PBE calculations in GPAW are used to find the biaxial strain in the (110) plane at which CsTlF3 (Fm-3m) has a strain normal to the plane of 1.63 %, to within 0.20 %. Only the settings -1.6, -0.8, +0.8 and +1.6 % are open for runs.

At +1.6 % the calculation gives -1.69 %.
So far the result is too low. Because a crystal that is stretched in a plane usually gets thinner across it, the search moves to -0.8 %. The result there is 0.89 %.
On a straight line through the last two runs, the target falls at about -1.49 %. The run at -1.6 %, closest to that, gives 1.77 %.
This meets the target within the tolerance, and no further runs are needed.